Search over pressure for a set minimum direct gap in KCl (rock salt)

For KCl (rock salt), the question is which pressure gives a minimum direct gap of 5.415 eV, to within 0.050 eV. It is answered with PBEsol calculations in Quantum ESPRESSO. The choice of setting is confined to 0, 2, 4 and 8 GPa.

The search starts at 0 GPa, which gives 5.134 eV. The search began at one end of the range, where the value came out too low. Moving to the only side left, 2 GPa gives 5.429 eV. This meets the target: 5.429 eV at 2 GPa, after two runs.